Finding a crystal with a chosen work function among films with (010) faces that contain tin

Among 10 films with (010) faces that contain tin, one with a work function of 4.44 eV, within 0.06 eV, is to be found. Candidates are calculated one by one with PBE in GPAW 26.7.0. The table below lists the mean nearest-neighbour distance for each candidate, taken from earlier calculations.

| candidate | crystal structure | film | mean nearest-neighbour distance (Å) |
|---|---|---|---|
| AuPtSn8(010) | C222 | 17.6 Å | 2.82 |
| Ba2Sc2Si2GeSn(010) | – | 8 Å, Sn at the surface | 2.77 |
| HfSnO4(010) | Cmmm | 3.4 Å | 2.06 |
| Ga9Ge2Sn(010) | – | 8 Å, Ge at the surface | 2.63 |
| ZrSn2(010) | Fddd | 9.7 Å | 2.95 |
| CuAg2Sn(010) | P2_1/m | 9.3 Å | 2.75 |
| Si3Ge3SnC(010) | Cm | 9.5 Å | 2.20 |
| InSn(010) | C2/m | 8.5 Å | 3.05 |
| Ca2GeSn(010) | Amm2 | 7.1 Å | 2.91 |
| Ba2Sn(010) | Pnma | 5.7 Å | 3.42 |

Among films with (010) faces that contain tin, a larger mean nearest-neighbour distance mostly goes with a smaller work function, according to earlier results. This helps us choose the next candidate.

We start with ZrSn2(010). The calculation gives 4.22 eV.

The result is below the target. The next candidate should have a smaller mean nearest-neighbour distance, so we take AuPtSn8(010) (2.82 Å) and obtain 4.02 eV.

This goes against our rule of thumb: AuPtSn8(010) lies further from the target. Clearly the mean nearest-neighbour distance does not decide everything, and the search goes on. Since the value is too low, we look for a smaller mean nearest-neighbour distance. Ga9Ge2Sn(010), at 2.63 Å, gives 4.39 eV.

This is the crystal we were looking for, so the search ends after three runs.